**Selecting crystals of four elements by formation energy**

Which of 14 crystals of four elements has a formation energy of −0.5655 eV/atom, within 0.1000 eV/atom? The formation energy is calculated with SevenNet-l3i5+D3(BJ) in SevenNet, one candidate at a time.

For each candidate, the volume per atom is known from earlier calculations:

```
candidate              volume per atom (Å³)
BaCaTi2O6 (Imm2)                       12.2
LiScH2F2 (R3m)                         10.4
Na2La2Sn3O10 (I4/mmm)                  14.2
MgHf2ZnO6 (Pmc2_1)                     11.2
Li2TaNbO6 (C2)                         11.9
AlGaAg2S4 (Ama2)                       21.3
LuAlGa2S6 (R3)                         19.0
YScAl2O6 (I-42m)                        9.7
WMoSe2S2 (Cm)                          18.6
GaSbTeSe2 (R3m)                        24.8
ScGaIn2O6 (P-6m2)                      12.4
NaScSn2O6 (P4/mmm)                     12.8
MgZnSi2O6 (Pmc2_1)                      8.3
HfTiSi2O8 (I-4m2)                      10.3
```

The search draws on a trend seen earlier for crystals of four elements: a larger volume per atom mostly comes with a higher formation energy.

The search begins with WMoSe2S2, which gives −0.8074 eV/atom.

That is too low, so a crystal with a larger volume per atom comes next: LuAlGa2S6, with a volume per atom of 19.0 Å³. It gives −1.1230 eV/atom.

Against expectation, LuAlGa2S6 moves the result away from the target. The volume per atom is therefore not the only factor, and further candidates follow. Since the value is below the target, the next candidate has a larger volume per atom: AlGaAg2S4 at 21.3 Å³, giving −0.6076 eV/atom.

This value matches the target of −0.5655 eV/atom within the tolerance, so the search ends with this crystal.